The aim was to find the number of layers at which MoS2 (R3m) has a band gap of 1.23 eV, to within 0.04 eV, using r2SCAN+rVV10 calculations in VASP 6.6.1. Before the calculations, the structures were relaxed with a different method, r2SCAN+D3(BJ). Calculations are available only at 1, 2, 3 and 4 layers, so the answer is limited to these settings.

The first run, at 1 layer, gives 1.78 eV. With the first run at an extreme setting giving too high a value, there was only one way to go, and 3 layers was run next, giving 1.08 eV. With the target between the values at 1 layer and 3 layers, we tried 2 layers, between the two, which yields 1.25 eV. With this the target of 1.23 eV is met within the tolerance, and the search is complete.